# KMgF3 (cubic perovskite): solving for the biaxial strain in the (001) plane that yields a given density

Goal of this workflow: a density of 3.07 g/cm³ (within 0.01 g/cm³) for KMgF3 (cubic perovskite), reached by adjusting the biaxial strain in the (001) plane. Each run is a PBEsol calculation in Quantum ESPRESSO 7.5. The set of settings that can be run is fixed to 0, +1, +2 and +3 %.

To begin, we calculate at 0 %. The result is 3.16 g/cm³. Running +2 % next gives 3.07 g/cm³. This setting was chosen because the value was too high and stretching a crystal usually lowers its density. Since the value is within the tolerance, the workflow stops at this point.